Target: a lattice parameter a of 6.042 Å (tolerance 0.004 Å) for AlRu2Mo (Heusler), adjusted through the pressure. Method: r2SCAN+rVV10, VASP. Calculations are available only at 0, 3, 6 and 9 GPa.

Starting at 0 GPa, the calculation gives 6.073 Å. Because pressure usually shortens the lattice parameters and the present value is too high, setting 3 GPa was taken next. It gave 6.051 Å.

Moving on in the same direction to 9 GPa gives 6.010 Å. The runs at 3 GPa and 9 GPa lie on either side of the target. The intermediate setting 6 GPa gives 6.030 Å. The target of 6.042 Å lies between the results for the neighbouring settings 3 GPa and 6 GPa, but neither is within the tolerance. The closest is 3 GPa, with 6.051 Å. Linear interpolation between the two results reaches the target at about 4.3 GPa.